Finding a crystal with a chosen longitudinal speed of sound among crystals with the fcc structure

The question: which of 8 crystals with the fcc structure has a longitudinal speed of sound of 3.10 km/s, within 0.10 km/s? The longitudinal speed of sound is calculated with optB88-vdW in CP2K, one candidate at a time. The following table lists the mean nearest-neighbour distance of the candidates. All values come from earlier calculations.

```
candidate,mean nearest-neighbour distance (Å)
Ir,2.740
Re,2.767
Pd,2.797
Ru,2.699
Ag,2.942
Rh,2.719
Al,2.866
Au,2.939
```

Among crystals with the fcc structure, a larger mean nearest-neighbour distance mostly goes with a lower longitudinal speed of sound. Earlier results show this. It guides which candidate to try next.

1. First candidate: Ir, with a longitudinal speed of sound of 5.43 km/s.
2. The last result is too high. So the next candidate has a larger mean nearest-neighbour distance: Au, at 2.939 Å. It gives 3.06 km/s.

This is the crystal we wanted. No further candidates are needed.